### Crystals of three elements with a target effective electron mass: a computational search

Among 15 crystals of three elements, we seek one with an effective electron mass of 0.419 mₑ within 0.020 mₑ. The effective electron mass is calculated for one candidate at a time with r2SCAN in GPAW 26.7.0. The following table gives the band gap of the candidates, taken from previous calculations.

```
candidate	band gap (eV)
Cs2BrCl (R-3m)	5.1
Ga2CdS4 (spinel)	1.9
Na3LiH4 (Pm-3m)	4.1
Lu3AsSe3 (R3m)	1.0
ZnSiCl6 (P-3)	2.2
Cd2Sn3O8 (C2/m)	1.8
Li7TaAs4 (C2/c)	1.9
Sc2AlN3 (C2/m)	0.8
Si2SnN4 (P2_1/m)	2.7
Cu2SiSe3 (Cc)	0.7
Cu3SbS4 (I-43m)	0.5
Al3SbAs2 (I-4m2)	1.5
Na2Zn2O3 (P4_32_12)	1.8
ZnPbS2 (R3m)	1.2
ZnHg2S3 (P3m1)	0.4
```

Among crystals of three elements, previous calculations indicate that a larger band gap generally accompanies a larger effective electron mass, and the selection is made accordingly.

1. The initial candidate, ZnHg2S3, returns an effective electron mass of 0.066 mₑ.
2. This result is too low, so a crystal with a larger band gap is chosen next: Cd2Sn3O8, with a band gap of 1.8 eV. It gives 0.240 mₑ.
3. Drawing a straight line through the last two points, the target corresponds to a band gap near 3.2 eV. Of those left, Si2SnN4 is closest at 2.7 eV, and its result is 0.415 mₑ.

This crystal is therefore the one sought, and the search ends after three runs.